The task is to identify which of 8 crystals that contain chlorine has a density of 2.84 g/cm³, within 0.09 g/cm³. The density is calculated for one candidate at a time with rVV10 in the unnamed plane-wave code. For all candidates, the mean atomic mass is available in advance, as given in the following table.

```
candidate       structure  mean atomic mass (u)
MnZnCl4              C2/m                  43.7
Na2ReCl6              R-3                  49.4
SiH9C3Cl           P2_1/m                   7.8
ZnH14C14N2Cl2O        P-1                  10.7
PbCl2              P6_3mc                  92.7
CdNiCl4              C2/m                  52.2
HgH14C14N2Cl2O        P-1                  14.6
TiClO                Pmmn                  33.1
```

For crystals that contain chlorine, earlier results indicate that the density is mostly higher where the mean atomic mass is higher. This trend is used to select the next candidate.

Starting with ZnH14C14N2Cl2O, the calculation yields a density of 1.67 g/cm³. To raise the result, the next crystal has a higher mean atomic mass: TiClO, at 33.1 u. Its calculation gives 3.35 g/cm³. The result lies above the target, so HgH14C14N2Cl2O is taken next because of its lower mean atomic mass of 14.6 u. It gives 2.22 g/cm³. The results to date indicate that the sought crystal would have its mean atomic mass in the range 14.6 u to 33.1 u. This follows from the rule that directed the search. Of the candidates still untried, none falls within this range. The best result obtained was 3.35 g/cm³, for TiClO.